How the strain along [001] under uniaxial stress changes the band gap of InBN2 (P-4m2)

We want the band gap of InBN2 (P-4m2) to equal 0.88 eV, within 0.02 eV. The setting we vary is the strain along [001] under uniaxial stress. Each run is an r2SCAN calculation in VASP. Keep in mind that only a few settings are available. They are -1.5, 0, +1.5 and +3 %.

At 0 %, the first calculation yields 1.12 eV.
This value is too high. One run does not tell us which way to go. So we make a second run at +3 %, which gives 0.87 eV.
The result is close enough to the target of 0.88 eV. We can stop the search now.
For a finer answer, interpolate between the runs. This gives about +2.88 % for exactly 0.88 eV.